Matching a wanted density of states near the Fermi level among crystals of space group P4/nmm

Which of 10 crystals of space group P4/nmm has a density of states near the Fermi level of 0.16 states/eV per atom, within 0.02 states/eV per atom? To find out, the density of states near the Fermi level is calculated with LDA in GPAW 26.7.0, one candidate at a time. The structures themselves come from an earlier relaxation with PBE. We already have the mean atomic mass of each crystal, as listed here.

```
candidate  mean atomic mass (u)
BaWGe                    131.27
Cu2As                     67.34
ScAgC2                    44.21
BeCuP                     34.51
BaTiGe                    85.94
BaMgGe                    78.09
NbSiAs                    65.30
FeSbAsS                   71.15
Bi                       208.98
FeBiAsS                   92.95
```

Earlier results for crystals of space group P4/nmm show that those with a higher mean atomic mass mostly have a higher density of states near the Fermi level. This guides the choice of the next candidate.

1. The search starts with BaTiGe, whose density of states near the Fermi level turns out to be 1.43 states/eV per atom.
2. The value is above the target, so the next choice is BeCuP, with a lower mean atomic mass of 34.51 u, and it gives 0.17 states/eV per atom.

That is close enough to the target to end the search, after two runs, with this crystal.